Tuning the volume per atom of InP (zinc blende) by biaxial strain in the (110) plane

My aim in this section is to find the biaxial strain in the (110) plane at which InP (zinc blende) attains a volume per atom of 25.443 Å³, to within 0.070 Å³. The calculations were done with r2SCAN, using the unnamed code. The available data are limited to the settings -2, -1, 0, +1 and +2 %.

A first calculation at 0 % yields 25.762 Å³.

The search has so far produced a value that is too high. As stretching a crystal usually gives it more volume, the setting to try next is −1 %. Its result is 25.430 Å³.

The result falls within the tolerance, and two runs were enough to reach it.

If I interpolate between the runs, the value 25.443 Å³ itself corresponds to about −0.96 %.